### Finding the strain along [001] under uniaxial stress at which Pb2SeS (P4/mmm) reaches the wanted maximum zone-centre phonon frequency without LO shift

My goal was a maximum zone-centre phonon frequency without LO shift of 102.24 cm⁻¹ for Pb2SeS (P4/mmm), within 1.00 cm⁻¹, by adjusting the strain along [001] under uniaxial stress. I did the calculations in SIESTA 5.4.2 at the WC level. Any run I do has to be at one of 0, +1, +2 and +3 %, as no other settings are possible.

At +1 %, the first result was 106.02 cm⁻¹.
Since the value was too high and one run says nothing about the direction, I checked +2 % too and found 100.17 cm⁻¹.
I ended without a setting that works. +1 % and +2 % are adjacent settings whose results bracket 102.24 cm⁻¹, yet both miss the tolerance. +2 % comes closest at 100.17 cm⁻¹, and interpolating linearly puts the target near +1.6 %.